**The volume per atom of TiSiC2 (P3m1) as a function of strain along [1-100] under uniaxial stress**

For TiSiC2 (P3m1), we seek the strain along [1-100] under uniaxial stress at which the volume per atom comes to 11.84 Å³ within 0.02 Å³, using PET-OMAD-S calculations in UPET. Calculations are available only at 0, +1.5, +3 and +4.5 %, so the answer must be chosen from these settings.

At 0 %, the starting point, the result is 11.62 Å³. The value so far is too low. Since stretching a crystal usually gives it more volume, the next run uses +3 %, which gives 11.79 Å³.

From a linear estimate based on the last two runs, the target should lie near +3.9 %. The run at +4.5 %, the nearest available setting, gives 11.87 Å³. The target of 11.84 Å³ falls between the results for the neighbouring settings +3 % and +4.5 %, yet both miss it by more than the tolerance. The nearest result is 11.87 Å³ for +4.5 %. Linear interpolation places the target at about +3.9 %.